Task: among 13 crystals of four elements, find one with a minimum direct gap of 0.81 eV, within 0.10 eV. Each candidate is calculated in turn with r2SCAN in GPAW.

Each candidate has a known formation energy from earlier calculations. See the table.

| candidate | formation energy (eV/atom) |
|---|---|
| ZnCdTeSe (R3m) | −0.676 |
| Al8In2Sb5P5 (Cm) | −0.407 |
| Pb6Te3Se2S (C2/m) | −0.575 |
| Cs2CaV4O12 (P4/mmm) | −2.657 |
| Ge4SnTe4Se (Cm) | −0.096 |
| K2CaC2O6 (R-3m) | −2.184 |
| AlInCu2O4 (C2/m) | −1.723 |
| PbSbAsO6 (P312) | −1.463 |
| MgZnPI (Pmm2) | −0.698 |
| Al2InSbP2 (I-4m2) | −0.427 |
| ZnBeTeS (R3m) | −0.614 |
| LaYAl2O6 (I-42m) | −3.574 |
| ScAl2InO6 (Cm) | −2.922 |

We choose by formation energy. For crystals of four elements, a higher formation energy has mostly gone with a smaller minimum direct gap. PbSbAsO6 is calculated first. Its minimum direct gap is 3.09 eV. The value is too high. A higher formation energy should help, so we try Ge4SnTe4Se (−0.096 eV/atom). It gives 0.60 eV. Linear estimate for the formation energy: about −0.211 eV/atom. Nearest remaining candidate: Al8In2Sb5P5, with −0.407 eV/atom. Result: 0.77 eV. This crystal matches the target. The search ends.